## Picking one of the crystals that contain silicon by its band gap

Take 13 crystals that contain silicon. We look for a band gap of 2.564 eV, with a tolerance of 0.300 eV. We calculate one crystal after another with r2SCAN+D4 in VASP.

We start from what earlier calculations give us. That is the mean nearest-neighbour distance of every candidate, listed below.

```
candidate     structure  mean nearest-neighbour distance (Å)
MgSiSb2          Pna2_1                                2.628
MgSiN2            I-42d                                1.831
Mg2Si      antifluorite                                2.731
SrZnSi         P6_3/mmc                                2.754
SiC            wurtzite                                1.878
SiO2           I4_1/amd                                1.758
SiO2           P4_12_12                                1.612
Mg3ZnSi2          Pn-3m                                2.681
MgSiP2           Pna2_1                                2.305
SiSeS              P2/m                                2.358
Si2SeS3           P-3m1                                2.330
SiC                Pmma                                1.757
LaZnSi         P6_3/mmc                                2.703
```

Among crystals that contain silicon, earlier results link the two properties. A larger mean nearest-neighbour distance mostly comes with a smaller band gap. That guides the next choice.

First up is MgSiP2, which gives 2.134 eV. That is too low. So we want a crystal whose mean nearest-neighbour distance is smaller. We take SiC (wurtzite), with a mean nearest-neighbour distance of 1.878 Å. It gives 2.648 eV. That result falls inside the tolerance. The search ends here with this crystal, after two runs.